We search 13 crystals of space group R3m for a minimum direct gap of 2.78 eV within 0.10 eV, running HSE06 in the unnamed plane-wave code for one candidate after another. Structure relaxation was done earlier, with LDA.

The candidates and their known mean atomic masses are listed here.

```
candidate	mean atomic mass (u)
ZnCdTeSe	96.1
AlGa4In3As8	78.1
Zn2AsBr	71.4
MgSnN2	42.8
GaIn3SbP3	78.6
AlGa4In3P8	56.1
AlInCdO4	45.5
Al2InBP4	37.9
BaTiO3	46.6
AlGa4In3Sb8	101.5
YInCdO4	54.3
ScInCdO4	48.0
Al2InBAs4	59.9
```

In earlier results for crystals of space group R3m, the minimum direct gap is mostly smaller where the mean atomic mass is higher. The search relies on this within these crystals.

We start with AlGa4In3As8. Its minimum direct gap comes out as 1.01 eV.

Below the target, so the search turns to a lower mean atomic mass. BaTiO3, at 46.6 u, yields 3.87 eV.

Joining the last two results by a straight line gives a mean atomic mass of about 58.6 u. Al2InBAs4, with 59.9 u, is nearest among those left and yields 0.21 eV.

A straight line through the last two results puts the target at a mean atomic mass of about 50.6 u. Of the remaining candidates, ScInCdO4 comes nearest (48.0 u) and gives 2.82 eV.

The search therefore ends here, with this crystal as the one sought.